At which pressure does the lattice parameter a of ZrTiSi2 (Pmm2) reach 3.698 Å, within 0.002 Å? Calculations with PBEsol in VASP answer this. The available settings are 0, 3, 6 and 9 GPa, and no other values can be run.

A first run is made at 0 GPa, and it gives 3.746 Å. The value so far is too high. Since pressure usually shortens the lattice parameters, the next setting to try is 6 GPa, which gives 3.709 Å. The linear estimate from the last two runs is about 7.8 GPa. The closest setting we can use is 9 GPa, and there the result is 3.697 Å. No more runs are needed, since this result is within the tolerance of the target.